One candidate at a time, r2SCAN calculations in the unnamed code give the mean nearest-neighbour distance of 13 crystals that contain nitrogen, until one reaches 1.851 Å within 0.020 Å.

The candidates, with their known mean atomic mass:

```
candidate           mean atomic mass (u)
Si2PbN4 (I-42d)                       46
ZrHfTi3MoN6 (Cm)                      49
AlGa2Bi2N5 (I-4m2)                    65
HfTa3CN3 (Pm-3m)                      97
Ge3N4 (I-43d)                         39
CaMg2AsN (C2/m)                       36
GaN (wurtzite)                        42
Sr3Mg3N4 (P2/m)                       39
ZrSiGeN4 (Cm)                         35
B2PN (P3m1)                           17
Ta3V2N5 (P-6m2)                       71
Ta2WMoN4 (Amm2)                       87
TiTa2N3 (Amm2)                        75
```

In crystals that contain nitrogen, earlier results link a higher mean atomic mass mostly to a larger mean nearest-neighbour distance. This trend guides which candidate comes next.

B2PN comes first and gives 1.696 Å. The value is below the target. A candidate with a higher mean atomic mass, CaMg2AsN at 36 u, gives 2.242 Å. To lower the result, ZrSiGeN4 is chosen for its lower mean atomic mass of 35 u. It gives 1.832 Å. This lies within tolerance, so this crystal is the one sought.